# Finding the strain along [001] under uniaxial stress that gives GaW3N (Pm-3m) a chosen density

We want the density of GaW3N (Pm-3m) to come to 15.047 g/cm³, within 0.020 g/cm³, and ask which strain along [001] under uniaxial stress achieves this. The answer comes from PET-OMat-S calculations in UPET. The choice is restricted to -3.6, -2.4, -1.2 and 0 %, since these are the only settings at which a run can be made.

We begin at -1.2 % and obtain 15.173 g/cm³. So far the value is too high. Physics gives a clear hint here: stretching a crystal usually lowers its density. Following that hint, we move to 0 % and obtain 15.059 g/cm³. This meets the tolerance, and no further runs are needed.